I want to find the biaxial strain in the (100) plane at which In5As4P (Imm2) has a density of 5.151 g/cm³, within 0.008 g/cm³. For this I use vdW-DF-cx in SIESTA. The runs I have available cover 0, +0.75, +1.5 and +2.25 % and nothing in between.

I begin at +0.75 %, which gives 5.250 g/cm³. The value so far is too high. Since stretching a crystal usually lowers its density, I move to +1.5 %, which gives 5.199 g/cm³. If the value changed linearly, the target would be reached at about +2.21 %. The closest available setting is +2.25 %. It gives 5.146 g/cm³. The result lies within the tolerance of the target, so I am done after three runs.